# Determination of the pressure at which SeC (Pnma) attains a given minimum direct gap

The minimum direct gap of SeC (Pnma) is to be brought to 3.39 eV, with a tolerance of 0.07 eV, by varying the pressure. All values are obtained from DD-r2SCANH calculations in the unnamed plane-wave code. The calculations were performed on structures previously relaxed with r2SCAN+D3(BJ). It is assumed that runs are possible at 0, 0.5, 1 and 1.5 GPa and at no other settings.

At 0 GPa, the calculation yields 4.80 eV.

At the first setting, which lies at one end of those available, the value is too high. It follows that the next candidate is 0.5 GPa. This run gives 4.22 eV.

If the last two points are joined by a straight line, the target is met at roughly 1.22 GPa. At 1 GPa, the nearest setting that can be used, the result is 3.78 eV.

The linear estimate from the last two runs is about 1.44 GPa. Since 1.5 GPa is the nearest available setting, it is chosen, and it gives 3.40 eV.

This value is accepted, as it lies within the tolerance of the target.